Target: a formation energy of -2.427 eV/atom, within 0.100 eV/atom. The candidates are 9 crystals that contain potassium. We run SevenNet-0 calculations in SevenNet, one crystal after another. Earlier calculations give the volume per atom of each candidate. The table below lists them.

```
candidate    structure  volume per atom (Å³)
KLaTi2O6          Amm2                  12.3
KBa4P3O         I4/mcm                  30.3
KAuC2N2            R-3                  24.3
CsKZnS2O6          R3m                  16.0
KZn4AsO3         P-6m2                  17.6
KScZr2O6          Pmm2                  14.7
K2CuPbCl6        Fm-3m                  29.2
K2CdH4          I4/mmm                  16.4
KPb2       cubic Laves                  37.0
```

Earlier results for crystals that contain potassium show a trend. Those with a larger volume per atom mostly have a higher formation energy. We use this to guide the choice.

For CsKZnS2O6, the first candidate, we get -1.557 eV/atom. This is too high. So we pick a crystal with a smaller volume per atom: KLaTi2O6, at 12.3 Å³. It gives -3.094 eV/atom. A straight line through the last two points hits the target near a volume per atom of 13.9 Å³. The best remaining match is KScZr2O6, at 14.7 Å³. Its result is -3.017 eV/atom. The volume per atom range left open by the search is 14.7 Å³ to 16.0 Å³. This range follows from the results so far and the rule used to pick candidates. There are no untried candidates inside it. The search therefore ends here, after three runs. Of the crystals tried, KScZr2O6 came closest with -3.017 eV/atom.